Finding the biaxial strain in the (0001) plane that gives HfSnS4 (P-3m1) a chosen volume per atom

PET-OMat-S+D3(BJ) calculations in UPET are used to find the biaxial strain in the (0001) plane at which the volume per atom of HfSnS4 (P-3m1) equals 22.735 Å³ to within 0.050 Å³. Runs are available at -1.2, 0, +1.2 and +2.4 % and at no other settings.

A first calculation at 0 % returns 22.072 Å³. The value obtained so far is too low. Since stretching a crystal usually gives it more volume, the next run uses +2.4 %, which gives 22.729 Å³. With this result inside the tolerance, we stop after two runs.